### Finding the share of Ti replaced by Hf that gives TiO2 (P4_2/mnm) a chosen lattice parameter a

The task is to find the share of Ti replaced by Hf that brings the lattice parameter a of TiO2 (P4_2/mnm) to 4.6984 Å, within 0.0100 Å. Each run is a MACE-MPA-0 calculation in MACE. Runs are available only at 0, 25, 50, 75 and 100 %.

The first run, at 50 %, gives 4.7570 Å. This value is too high. One run does not show which way to go. So a second run is made at 0 %, and it gives 4.6469 Å.

Fitting a straight line to the last two runs gives about 23 %. So the next run is at 25 %. It gives 4.7007 Å. This falls within the tolerance. No further runs are needed.